Tuning the band gap of SnC (wurtzite) through the biaxial strain in the (0001) plane

This section searches for the biaxial strain in the (0001) plane at which SnC (wurtzite) has a band gap of 0.514 eV, within 0.009 eV. The runs use optB88-vdW in SIESTA 5.4.2. No values are stored for settings other than -0.75, 0, +0.75 and +1.5 %.

The first run, at 0 %, gives 0.644 eV. At this point the value is too high. To find out which way to go, a run at +0.75 % is added, and it gives 0.586 eV.

Drawing a straight line through the last two results puts the target near +1.68 %. The closest setting on offer, +1.5 %, gives 0.520 eV. That result is close enough to 0.514 eV, and the search stops after three runs.